The pressure is to be found at which ScGaO3 (R3c) has a minimum direct gap of 6.59 eV, within 0.04 eV. Calculations are done with GLLB-SC in GPAW. The crystal structures had been relaxed with a different method, PBE, before these calculations. Calculations are possible at 0, 2.5, 5, 7.5 and 10 GPa and at no other setting.

The first run is made at 0 GPa. Result: 6.04 eV.

The result from the first run, made at one end of the settings, is too low. The search is thus confined to one side, and 5 GPa follows. The value obtained is 6.41 eV.

The last two runs, joined by a straight line, point to about 7.4 GPa. At 7.5 GPa, the nearest available, 6.58 eV is obtained.

This is close enough to the target. The search was completed in three runs.